Search over biaxial strain in the (0001) plane for WMoSe2S2 (P-6m2). Goal: density 7.527 g/cm³ ± 0.010 g/cm³. Each run uses PBE+D3(BJ) in the unnamed code. Runs are available only at -1, -0.5, 0, +0.5 and +1 %.

First run, at 0 %: 7.492 g/cm³. The result so far is too low, and stretching a crystal usually lowers its density. This points to -1 %, which gives 7.617 g/cm³. By a linear estimate the target lies at about -0.28 %. The next run is at the nearest available setting, -0.5 %: 7.554 g/cm³. Settings -0.5 % and 0 % are neighbours, and the target 7.527 g/cm³ falls between their results. Both lie outside the tolerance, so no setting is accepted. -0.5 % comes closest, with 7.554 g/cm³. By linear interpolation the target corresponds to roughly -0.28 %.